We seek the pressure at which ZrHfSe2O2 (Pmm2) has a density of 6.61 g/cm³, within 0.02 g/cm³. The calculations use PBEsol in Quantum ESPRESSO 7.5. The search is limited to the settings 0, 2, 4, 6 and 8 GPa.

The first run is at 0 GPa. It gives 6.49 g/cm³.

The value so far is too low. We know that pressure raises the density. The next setting is therefore 4 GPa. It gives 6.73 g/cm³.

A linear estimate puts the target at about 2.0 GPa. The closest setting we can use is 2 GPa. This yields 6.61 g/cm³.

This is close enough. The search is complete after three runs.